### Searching crystals of space group P6/mmm for a chosen density

Which of 11 crystals of space group P6/mmm has a density of 4.0 g/cm³, within 0.4 g/cm³? We calculate the density one candidate at a time with PBE in VASP.

For each candidate, the mean atomic mass is already known:

\begin{tabular}{lr}
\hline
candidate & mean atomic mass (u) \\
\hline
SnBi3O & 152.3 \\
La2Ir & 156.7 \\
La2AlF & 81.0 \\
Zn2SiN2 & 37.4 \\
Ge3Sn4 & 99.0 \\
ScB4 & 17.6 \\
Ga2SnO3 & 51.0 \\
DyGaH4 & 39.4 \\
Ta2Ag & 156.6 \\
NaCa2 & 34.4 \\
RbMg & 54.9 \\
\hline
\end{tabular}

For crystals of space group P6/mmm, earlier results link a higher mean atomic mass mostly to a higher density. We pick candidates with this in mind. The first candidate is Ta2Ag, and its density comes out as 14.1 g/cm³. The result exceeds the target. Next comes ScB4, whose mean atomic mass is lower at 17.6 u, and it yields 2.2 g/cm³. Fitting a straight line to the last two results places the target at a mean atomic mass of about 38.6 u. DyGaH4, at 39.4 u, is the closest of those left, and its result is 6.4 g/cm³. A straight line through the last two results places the target at a mean atomic mass of about 26.9 u. Among the remaining candidates, NaCa2 comes nearest, with 34.4 u, and gives 1.4 g/cm³. We need a higher mean atomic mass and take Zn2SiN2, with 37.4 u. It returns 4.0 g/cm³. With this the target 4.0 g/cm³ is reached, and this crystal is our answer. The search uses five runs.